For HfRhGe (P-62m), the density of states near the Fermi level depends on biaxial strain in the (0001) plane. The aim is a value of 0.503 states/eV per atom, within 0.007 states/eV per atom. The calculations are done with PBEsol in VASP. The settings at which a calculation may be performed are restricted to -3, -2, -1 and 0 %.

At 0 %, the first run yields 0.643 states/eV per atom.

The first run used a setting at one end of the range. Its result was too high. Only settings on one side remain. The next run uses −1 %. It gives 0.591 states/eV per atom.

A linear estimate from the last two runs points to about −2.7 %. The run at −3 % is the nearest possible. Its value is 0.499 states/eV per atom.

The target is met within the tolerance. That ends the search after three runs.

The table shows each run in turn. The first row is the first run made.

| strain (%) | DOS within 0.2 eV of the Fermi level (states/eV per atom) |
|---|---|
| 0 | 0.643 |
| −1 | 0.591 |
| −3 | 0.499 |